In this example we search 8 films with (101) faces for a band gap of 4.9 eV, allowing 0.2 eV, and we calculate the band gap of one candidate at a time with r2SCAN+D3(BJ) in the unnamed plane-wave code.

Before starting, we list the mean nearest-neighbour distance of each candidate, which is known from earlier calculations.

| candidate | crystal structure | film | mean nearest-neighbour distance (Å) |
|---|---|---|---|
| ZrO2(101) | P4_2/nmc | 14.7 Å | 2.0698 |
| BeO(101) | P4_2/mnm | 11.6 Å | 1.5684 |
| Cu2PS4(101) | I-42m | 13.8 Å | 2.1000 |
| Zr5Se2O8(101) | – | 15 Å, Se at the surface | 2.1830 |
| SiO2(101) | rutile | 9.0 Å | 1.6770 |
| NbRh(101) | P4/mmm | 9.1 Å | 2.6817 |
| SnO2(101) | rutile | 10.8 Å | 2.0218 |
| Zr5S2O8(101) | – | 15 Å, S at the surface | 2.1642 |

Since earlier results for films with (101) faces mostly pair a larger mean nearest-neighbour distance with a smaller band gap, we can use the mean nearest-neighbour distance to steer the search among these candidates.

1. The first candidate is Zr5Se2O8(101), and the calculation gives a band gap of 1.6 eV.
2. As the last result is too low, we pick SiO2(101), whose mean nearest-neighbour distance of 1.6770 Å is smaller, and find 4.9 eV.

With this result inside the tolerance, we have found the crystal we were looking for.